Using PBE in VASP 6.6.1, we search for the share of Y replaced by Sc that brings the mean nearest-neighbour distance of YSb (rock salt) to 2.9507 Å, accepting any result within 0.0030 Å. We can run the calculation at 0, 33.3, 66.7 and 100 %, but not at settings between these values.

A first run at 100 % yields 2.9451 Å. The first run already used the setting at the end of the range, and its value came out too low. Only settings on one side remain, so the next run used 66.7 %, which gave 2.9598 Å. The search ends without a match. The target, 2.9507 Å, falls between the results for the neighbouring settings 66.7 % and 100 %, and both lie outside the tolerance. We report 100 %, with 2.9451 Å, as the closest. A linear interpolation suggests the target would be reached at about 87 %.